For In2Cu2Au (P3m1), the question is which biaxial strain in the (10-10) plane gives a density of 10.699 g/cm³, to within 0.020 g/cm³. It is answered with PBEsol calculations in the unnamed code. Runs can be performed only at -2, -1, 0, +1 and +2 %.

At -1 %, the first result is 10.592 g/cm³. Because stretching a crystal usually lowers its density, a value that is too low points towards -2 %. That setting yields 10.686 g/cm³. This is within the tolerance, so the search ends.